**Target formation energy: candidates from crystals of space group R-3m that contain tungsten**

The question is which of 13 crystals of space group R-3m that contain tungsten has a formation energy of −0.165 eV/atom, to within 0.040 eV/atom. The formation energy is calculated for one candidate at a time with PBE in VASP. Values of volume per atom already calculated for the candidates:

| candidate | volume per atom (Å³) |
|---|---|
| WMoO6 | 14.0 |
| WMo | 16.4 |
| NbW4 | 16.5 |
| V6FeW6 | 14.5 |
| Nb4Co7W2 | 13.4 |
| Ti4WC5 | 10.2 |
| Ta2Ag3W3 | 17.0 |
| TiWC2 | 10.3 |
| Co7Ni6W13 | 13.1 |
| CrW4 | 15.4 |
| MnW3 | 15.0 |
| Ru3W2 | 14.9 |
| NbWC2 | 10.9 |

Earlier results for crystals of space group R-3m that contain tungsten show that those with a larger volume per atom mostly have a higher formation energy, which guides the choice here.

The first candidate is CrW4, and its formation energy comes out as 0.058 eV/atom. Above target, hence a candidate with a smaller volume per atom: V6FeW6, with 14.5 Å³, giving 0.013 eV/atom. The last two results, joined by a straight line, point to a volume per atom of about 10.9 Å³. Running NbWC2 (10.9 Å³), the nearest remaining, gives −0.203 eV/atom. This is the crystal we were looking for, so the search stops here.